## Selection among crystals that contain carbon by elastic constant C44

The aim is to find, among 11 crystals that contain carbon, a crystal whose elastic constant C44 equals 17.84 GPa to within 0.60 GPa. Candidates are evaluated successively by rVV10 calculations with the unnamed code. For each candidate, the volume per atom has been determined in earlier calculations. These values are collected below.

```
candidate     structure  volume per atom (Å³)
CS2                Pa-3                25.584
CuH12C4N20F2       P4nc                 9.072
TeCO                R3m                26.226
CSO                 R3m                20.202
Se2C             rutile                29.769
Co2CCl2           P-3m1                13.935
SeCO                R3m                22.269
ThC           rock salt                19.605
CS2              rutile                25.808
GePbC2            P-6m2                18.998
Se2C               Pa-3                28.938
```

As earlier results for crystals that contain carbon show, candidates whose volume per atom is larger usually have an elastic constant C44 that is lower. The search is steered by this trend.

For the first candidate, Se2C (rutile), the calculation yields 3.19 GPa. This result is too low, so a crystal with a smaller volume per atom is chosen next: CS2 (Pa-3), with a volume per atom of 25.584 Å³. It gives 4.31 GPa. The value lies below the target. The next candidate, CSO, has a smaller volume per atom of 20.202 Å³ and gives 2.62 GPa. Contrary to the rule of thumb, CSO moved the result away from the target. Evidently the volume per atom does not account for everything, and the search goes on. With the result too low, Co2CCl2 is selected for its smaller volume per atom (13.935 Å³). Its calculated value is 7.14 GPa. The result being too low, the search proceeds to CuH12C4N20F2, whose volume per atom of 9.072 Å³ is smaller. It returns 17.53 GPa. This identifies the crystal sought, and no further candidates need to be examined.